## Finding the share of Rb replaced by Cs that gives RbCl (CsCl type) a wanted mean nearest-neighbour distance

For RbCl (CsCl type), we look for the share of Rb replaced by Cs that brings the mean nearest-neighbour distance to 3.4711 Å, within 0.0070 Å. Each setting is calculated with PBEsol, using VASP 6.6.1. The available settings are 0, 25, 50, 75 and 100 %. Runs at other values are not possible.

The first run, at 0 %, gives 3.3668 Å. First run: extreme setting, value too low. Only the settings on one side remain, so 50 % comes next. Result: 3.4568 Å. The direction was right but the step too small. A run at 100 % gives 3.5254 Å. With the target between the values at 50 % and 100 %, the next calculation is at 75 %. It gives 3.4932 Å. Since 50 % and 75 % are adjacent settings and the target 3.4711 Å lies between their results, the search cannot go further. Neither result is within the tolerance. The closer is 50 %, giving 3.4568 Å. A linear estimate between the two places the target at roughly 60 %.